The question is at which pressure the volume per atom of Ti2Ni (Fd-3m) reaches 14.33 Å³, within 0.03 Å³. Calculations with MEAM in LAMMPS answer it. No runs can be made at settings other than 0, 1.5, 3, 4.5 and 6 GPa.

A first run at 0 GPa gives 14.65 Å³. The last result was too high. It follows from physics that pressure lowers the volume per atom. The search accordingly proceeds to 3 GPa. The run gives 14.32 Å³. The target of 14.33 Å³ is met within the tolerance. The search stops here. Interpolating between the runs gives about 2.91 GPa for exactly 14.33 Å³.